At what biaxial strain in the (001) plane does Fe3CoNiPt (P4mm) reach a volume per atom of 11.81 Å³, to within 0.01 Å³? I run PBEsol calculations in VASP to answer that. The available runs cover -1, -0.5, 0, +0.5 and +1 %, with nothing in between.

Starting at -0.5 %, I get a value of 11.74 Å³. The value so far is too low. Since stretching a crystal usually gives it more volume, I move to 0 %, which gives 11.77 Å³. Going by a straight line through the last two points, the target lies at about +0.67 %. So I take +0.5 %, the nearest setting, which gives 11.81 Å³. That is within the tolerance, and the search stops here.